**Candidate selection for a required minimum optical phonon frequency among crystals of space group R3**

We require a crystal, from 12 crystals of space group R3, whose minimum optical phonon frequency is 42.8 cm⁻¹ (tolerance 4.0 cm⁻¹). Each candidate is calculated in turn with MACE at the MACE-MPA-0 level.

Previous calculations provide the bulk modulus for each candidate, as follows.

| candidate | bulk modulus (GPa) |
|---|---|
| BaCo2SbAsO8 | 56.28 |
| LuAl3O6 | 192.29 |
| Mn3MoGe4 | 103.42 |
| Mg2HfTiO6 | 150.43 |
| InCuSi2O6 | 165.45 |
| HfTiCd2O6 | 110.85 |
| La5ScO9 | 83.49 |
| Mg2TiGeS6 | 61.70 |
| MnCo3Si3Pb | 113.70 |
| TiAlBi2O6 | 114.03 |
| Mn2CdSnO6 | 158.25 |
| Ti2AlCuO6 | 189.46 |

Among crystals of space group R3, a higher bulk modulus has generally gone with a higher minimum optical phonon frequency in earlier results, and the search is steered accordingly.

1. We began with MnCo3Si3Pb, which gives 102.8 cm⁻¹.
2. Being too high, this points towards a lower bulk modulus. The candidate BaCo2SbAsO8, with a bulk modulus of 56.28 GPa, gives 43.8 cm⁻¹.

That matches the target of 42.8 cm⁻¹, so this is the crystal being looked for.